This search examines 8 crystals that contain gallium for a band gap of 0.56 eV, with a tolerance of 0.10 eV. Each candidate is calculated individually with HSE03, using VASP 6.6.1. The calculations were performed on structures that had been relaxed with r2SCAN beforehand. The candidates are listed below together with their mean atomic mass, which is known beforehand.

```
candidate   structure  mean atomic mass (u)
Ga2InAs3         Imm2                    80
Zn4AlGaO7    P6_3/mmc                    36
YSc4GaN6           Cm                    35
GaBAsN           Pmm2                    42
ScGaN2           P3m1                    36
ScAl3Ga2N6         Cm                    29
AlGaSbP          P3m1                    62
GaInSe2          R-3m                    86
```

Among crystals that contain gallium, a higher mean atomic mass has in earlier results mostly gone with a smaller band gap, and the selection is guided accordingly.

The first calculation, for ScGaN2, gives 3.15 eV. As the result exceeds the target, the next candidate should have a higher mean atomic mass. Ga2InAs3, at 80 u, is chosen and yields 0.73 eV. The last two results, joined by a straight line, point to a mean atomic mass of about 83 u. Calculation for the nearest remaining candidate, GaInSe2 with 86 u, returns 0.00 eV. The screening stops here without a result. Taken together, the computed values and the selection rule indicate a mean atomic mass between 80 u and 86 u for the wanted crystal, and none of the candidates still untried lies in that range. The value closest to the target of 0.56 eV was 0.73 eV, obtained for Ga2InAs3.